Here we search for the share of Si replaced by Ge that gives Si2N2O (Cmc2_1) a density of 2.85 g/cm³, within 0.09 g/cm³, using LDA in the unnamed plane-wave code. Only the settings 0, 25, 50, 75 and 100 % are available for runs.

The search begins at 25 %, which gives 3.35 g/cm³. Too high. To learn which way to move, we run a second time at 75 % and get 4.25 g/cm³. The result moved away from the target. The next run is on the other side, at 0 %, and gives 2.83 g/cm³. The result is within the tolerance, so no more runs are needed. The search took three runs. Between the runs, exactly 2.85 g/cm³ would lie at about 1.0 %, by interpolation.